Formation energy across crystals that contain copper

Which of 10 crystals that contain copper gives a formation energy of -1.63 eV/atom? We accept results within 0.06 eV/atom. Calculations use r2SCAN in VASP, one candidate at a time. The mean nearest-neighbour distance of every candidate is already known from earlier calculations. Here they are.

```
candidate   structure  mean nearest-neighbour distance (Å)
Cu3AuSn4         Pmma                                2.655
CuAg2AsS4        Aem2                                2.287
TiTaCuRu         P4mm                                2.646
AlCoCuW          P4mm                                2.463
LiCu3          I4/mmm                                2.537
Co2CuS4        spinel                                2.242
AlCdCuO3         P3m1                                2.052
CoCu2GeSe4      I-42m                                2.394
Cu3AsSe4        I-42m                                2.393
ScTlCu2O4       P-3m1                                1.918
```

The choice is guided by earlier results for crystals that contain copper. They show that a larger mean nearest-neighbour distance mostly comes with a higher formation energy.

1. Candidate 1 is Cu3AsSe4. It gives -0.20 eV/atom.
2. Too high. We move to a smaller mean nearest-neighbour distance and try AlCdCuO3 (2.052 Å). The result is -1.64 eV/atom.

This is the crystal the search was after. It took two runs to find it.